The minimum direct gap of Mg2NF (I4_1/amd) as a function of biaxial strain in the (110) plane: locating the target

The question for Mg2NF (I4_1/amd) is at which biaxial strain in the (110) plane its minimum direct gap reaches 2.15 eV, within 0.01 eV. We are answering it with PBEsol calculations in VASP 6.6.1. For now, the set of settings we can run is limited to -2, -1, 0, +1 and +2 %.

We started at 0 % and got 2.27 eV. That is too high, and one run doesn't tell us which way to go, so we tried +1 % next. It gives 2.21 eV.

Drawing a straight line through the last two results puts the target near +2.0 %. We ran the closest available setting, +2 %, and got 2.14 eV. This is close enough to the target of 2.15 eV, and we stop after three runs.